# Minimum direct gap of Ge (P4_32_12) as a function of biaxial strain in the (001) plane

The aim is to find the biaxial strain in the (001) plane at which the minimum direct gap of Ge (P4_32_12) reaches 0.329 eV, within 0.010 eV. This is determined with PBEsol calculations in VASP 6.6.1. Runs are available at -0.5, 0, +0.5 and +1 % and at no intermediate or further settings.

At 0 %, the first calculation gives 0.411 eV.

The value is above the target, and the direction of change is not yet known, so a second run is done at -0.5 %, giving 0.433 eV.

The value moved away from the target. The next run is therefore at +0.5 %, on the opposite side, and gives 0.333 eV.

This is within the tolerance, so the search ends after three runs.